The mean nearest-neighbour distance of Mg2SnO4 (spinel) as a function of pressure

Using PET-OMAD-S+D3(BJ) in UPET 0.3.1, we search for the pressure that gives Mg2SnO4 (spinel) a mean nearest-neighbour distance of 1.9944 Å, within a tolerance of 0.0020 Å. In this set of calculations, runs are possible at 0, 2.5, 5 and 10 GPa and nowhere in between.

Our first calculation is at 2.5 GPa, and it gives 1.9850 Å. The current value is too low. From physics, pressure usually brings the atoms closer together, so the search moves on to 0 GPa. The result is 1.9942 Å. That is within the tolerance, so the search ends here after two runs.